The aim is to find the share of Sn replaced by Zr at which SrSnO3 (I4/mcm) attains a volume per atom of 14.062 Å³ (tolerance 0.030 Å³). Calculations with SevenNet-0+D3(BJ) in SevenNet are used to answer this. Only the settings 0, 25, 50, 75 and 100 % are accessible to the calculations.

The search begins at 25 %, which gives 13.660 Å³. The value falls short of the target, and one run alone does not indicate the direction of change. A second run at 75 % yields 13.968 Å³.

A straight line through the last two runs reaches the target at about 90 %. The nearest available setting, 100 %, gives 14.118 Å³. Between 75 % and 100 %, two neighbouring settings, the result passes through the target of 14.062 Å³. Neither setting, however, gives a value within the tolerance, so the search finds no match. The nearest value is 14.118 Å³, obtained with 100 %. Interpolating linearly gives an estimate of about 91 % for the target.